The question here is which strain along [11-20] under uniaxial stress gives Zr5Al2C3 (R-3m) a uniaxial stress of 7.497 GPa, to within 0.800 GPa. Calculations with r2SCAN, run in the unnamed code, are used to answer it. Calculations are available only at the following settings: -3, -1.5, +1.5 and +3 %.

A first calculation at -3 % returns -8.945 GPa. The present result is too low, and more stretching needs more tensile stress. This points to -1.5 % as the next setting. There the value comes out at -4.331 GPa. The last two runs, joined by a straight line, point to roughly +2.3 %. The closest setting that can be used is +3 %, and it yields 7.693 GPa. This value satisfies the tolerance, so the protocol stops at this point.